Which of 11 crystals that contain vanadium has a maximum atomic spin moment of 0.90 μB, within 0.03 μB? We answer this by calculating the maximum atomic spin moment with PBE+D3(BJ) in VASP 6.6.1, one candidate after the other. We start from the volume per atom of the candidates, taken from earlier calculations and collected in the table below.

| candidate | structure | volume per atom (Å³) |
|---|---|---|
| ZrVSe2S2 | Pm | 20.17 |
| HfVSe3S | P3m1 | 20.99 |
| ZrHfVTe6 | P3m1 | 26.78 |
| TiVCl6 | P-31m | 23.45 |
| VMo2Se3S3 | P3m1 | 18.09 |
| VMo3Se4S4 | P3m1 | 18.34 |
| VSbAs2Cl2 | P3m1 | 20.73 |
| VAuO2 | R-3m | 13.31 |
| VF4 | Cmmm | 13.41 |
| TiVSe3S | Pm | 19.01 |
| VPtSe4 | P-3m1 | 20.03 |

In earlier results for crystals that contain vanadium, the maximum atomic spin moment has mostly been larger where the volume per atom is larger, so the volume per atom serves as a guide for picking candidates.

The search begins with ZrVSe2S2, whose maximum atomic spin moment is 1.10 μB. That is too high, so the next candidate has a smaller volume per atom: VMo2Se3S3, with 18.09 Å³. It gives 0.68 μB. Drawing a straight line through the last two results, we expect the target near a volume per atom of 19.18 Å³. The closest remaining candidate is TiVSe3S at 19.01 Å³, which gives 0.90 μB. This crystal therefore meets the target of 0.90 μB, and the search is complete after three runs.